# On the surface energy of films that contain calcium and the search for a target value

To identify which of 8 films that contain calcium has a surface energy of 0.35 J/m² within 0.02 J/m², we compute the surface energy of individual candidates sequentially with PET-OMat-S in UPET.

Earlier calculations provide the mean nearest-neighbour distance for every candidate, as summarised in the following table.

| candidate | crystal structure | film | mean nearest-neighbour distance (Å) |
|---|---|---|---|
| Ca2Sb(100) | I4/mmm | 4.7 Å | 3.12 |
| CaFe2AsP(100) | I4mm | 5.8 Å | 2.38 |
| CaZrPN(11-20) | R3m | 3.5 Å | 2.23 |
| CaC2(010) | C2/c | 8.2 Å | 1.68 |
| CaWO4(001) | I4_1/a | 11.5 Å | 1.92 |
| SrCa5(100) | C2/m | 9.7 Å | 3.87 |
| CaMn2Pb2(100) | I4/mmm | 6.8 Å | 2.78 |
| Ca2AuN(010) | Cmcm | 4.9 Å | 2.54 |

For films that contain calcium, prior data suggest that the mean nearest-neighbour distance and the surface energy move in opposite directions: a larger mean nearest-neighbour distance mostly coincides with a lower surface energy. This relation is used to guide the search.

Calculation of the surface energy of CaWO4(001), the first candidate, gives 0.41 J/m².

With the result too high, CaZrPN(11-20) is selected for its larger mean nearest-neighbour distance (2.23 Å). Its calculated value is 0.73 J/m².

For CaZrPN(11-20), the value departed from the target against expectation, so the mean nearest-neighbour distance alone does not determine the outcome. The search proceeds nonetheless. With the result too high, Ca2Sb(100) is selected for its larger mean nearest-neighbour distance (3.12 Å). Its calculated value is 0.44 J/m².

This result is too high, so a crystal with a larger mean nearest-neighbour distance is chosen next: SrCa5(100), with a mean nearest-neighbour distance of 3.87 Å. It gives 0.34 J/m².

This crystal is therefore the one sought, and the search ends after four runs.